## Data on crystals that contain strontium: selection by density

Which of 14 crystals that contain strontium has a density of 5.96 g/cm³, within 0.05 g/cm³? The density is calculated for one candidate at a time, with rigid-ion Morse in LAMMPS 22 Jul 2025. For all candidates, the mean atomic mass is known beforehand. The values are listed below.

| candidate | structure | mean atomic mass (u) |
|---|---|---|
| Ba4SrO5 | I4/m | 71.69 |
| SrCaZrTiO6 | P4_2/m | 36.28 |
| Sr3MgO4 | Pm-3m | 43.90 |
| BaSrTiO4 | I4mm | 48.12 |
| SrTiAl2O6 | Imm2 | 28.54 |
| BaSrGe2O6 | Fm-3m | 46.62 |
| SrTiO3 | P4/mbm | 36.70 |
| BaSr2Zr3O9 | P4/mmm | 48.68 |
| Sr2ZrSnO6 | P4/mcc | 48.12 |
| SrAl2SnO6 | I-42m | 35.63 |
| BaSrZrTiO6 | P4_2/mmc | 46.00 |
| Sr4Zr3SnO12 | P4/m | 46.74 |
| Sr2TiSnO6 | P4/mmm | 43.78 |
| SrTiO3 | P4mm | 36.70 |

In the earlier results for crystals that contain strontium, the density was mostly higher for crystals whose mean atomic mass is higher. This trend guided the order in which candidates were examined.

The first candidate is Sr2TiSnO6, and its density comes out as 5.70 g/cm³.

The last value lies below the target. Moving to a higher mean atomic mass, BaSrTiO4 (48.12 u) is calculated, and 5.47 g/cm³ is obtained.

For BaSrTiO4, the value moves away from the target, which shows that the mean atomic mass is not the only factor. The search is continued nonetheless. With the result too low, BaSr2Zr3O9 is taken next, as its mean atomic mass of 48.68 u is higher. It gives 5.57 g/cm³.

A crystal with a higher mean atomic mass is required, as the last value is too low. Ba4SrO5, whose mean atomic mass is 71.69 u, yields 5.94 g/cm³.

The target of 5.96 g/cm³ is matched within the tolerance by this crystal, and the search was closed after four runs.